### Finding the biaxial strain in the (0001) plane that gives ZrMoTeSe3 (P3m1) a target volume per atom

Runs with rev-vdW-DF2 in VASP are used to find the biaxial strain in the (0001) plane at which the volume per atom of ZrMoTeSe3 (P3m1) equals 23.0 Å³ within 0.1 Å³. Calculations are available only at the following settings: -2.4, -1.6, -0.8 and 0 %.

A first calculation at 0 % yields 23.5 Å³. So far the result is too high. It is known that stretching a crystal usually gives it more volume. The search therefore continues with −1.6 % and obtains 23.0 Å³. This lies within the tolerance of the target, so the search ends after two runs.